For Sb (R-3m), we seek the biaxial strain in the (11-20) plane that brings the density to 6.624 g/cm³, allowing a deviation of 0.010 g/cm³. The values come from GPAW calculations with PBEsol. Calculations are available at 0, +0.75, +1.5 and +2.25 % and at no other settings.

We begin at +0.75 %, where the calculation yields 6.757 g/cm³.
It is known that stretching a crystal usually lowers its density. Given a value that is too high, the search turns to +1.5 %, where the result is 6.690 g/cm³.
Drawing a straight line through the two latest points, one expects the target at roughly +2.24 %. At +2.25 %, the nearest setting available, the calculation gives 6.620 g/cm³.
That is close enough to the target of 6.624 g/cm³, so no further run is needed.